## Biaxial strain in the (001) plane needed for a chosen Drude plasma energy in V (bcc)

Target: a Drude plasma energy of 8.478 eV for V (bcc), within 0.006 eV. Setting: biaxial strain in the (001) plane. Method: PBEsol in FLEUR. The available settings are limited to -1, -0.5, 0, +0.5 and +1 %.

At 0 %, the first result is 8.447 eV. This is too low, and the right direction is not yet known. At +1 %, the second run gives 8.339 eV.

Drawing a straight line through the last two results puts the target near -0.29 %. We run the nearest available setting, -0.5 %, and get 8.458 eV. Still not far enough, although the direction was right. At -1 %, the result is 8.474 eV. This result is within tolerance, and the search is done.

Here are all the runs from above, in the order they were carried out.

```json
[
  {"strain (%)": 0, "Drude plasma energy (eV)": 8.447},
  {"strain (%)": 1, "Drude plasma energy (eV)": 8.339},
  {"strain (%)": -0.5, "Drude plasma energy (eV)": 8.458},
  {"strain (%)": -1, "Drude plasma energy (eV)": 8.474}
]
```